Finding the biaxial strain in its plane that gives PtSnSe4 (single layer) a chosen ionisation energy

Our target is an ionisation energy of 5.991 eV for PtSnSe4 (single layer), with a tolerance of 0.007 eV. The setting we vary is the biaxial strain in its plane, and each run uses HSE06@PBE in GPAW. The crystal structures were relaxed beforehand with PBEsol, a different method from the one used for these values. The available settings are 0, +0.5, +1 and +2 %. Calculations at any other setting cannot be requested.

Our first setting is 0 %. The result is 5.933 eV. Since the first run already sat at one end of the range and fell short, the search can only continue in one direction. The next run uses +0.5 % and returns 5.970 eV. The linear estimate from the last two runs is about +0.78 %, so the next run is at +1 %, the nearest available setting. It gives 6.006 eV. The workflow stops here and reports that no setting reaches the target. The target of 5.991 eV lies between the results of the adjacent settings +0.5 % and +1 %, and neither is within the tolerance. Of the two, +1 % is closer, giving 6.006 eV. A linear estimate between them suggests about +0.79 %.